Which of 9 crystals of space group Imm2 that contain antimony has a band gap of 0.71 eV, within 0.03 eV? Candidates are calculated one at a time, using LDA in CP2K 2026.2. Each candidate has a formation energy from earlier calculations. These are listed below.

| candidate | formation energy (eV/atom) |
|---|---|
| AlGa2SbP2 | -0.31 |
| Al3Sb2P | -0.31 |
| AlGa4Sb5 | -0.16 |
| GaIn4SbAs4 | -0.20 |
| GaIn2SbP2 | -0.21 |
| Sc2Al2GaSb5 | -0.26 |
| Al2GaIn2Sb5 | -0.15 |
| GeSb2Te2Se2 | -0.05 |
| GaIn2SbAs2 | -0.20 |

The choice is guided by earlier results for crystals of space group Imm2 that contain antimony. There, a higher formation energy usually means a smaller band gap.

The opening candidate, AlGa4Sb5, yields 0.39 eV. The result falls short of the target. So the search moves to a lower formation energy, picking Sc2Al2GaSb5 (-0.26 eV/atom). The result is 0.72 eV. This is the crystal that was looked for. The search took two runs.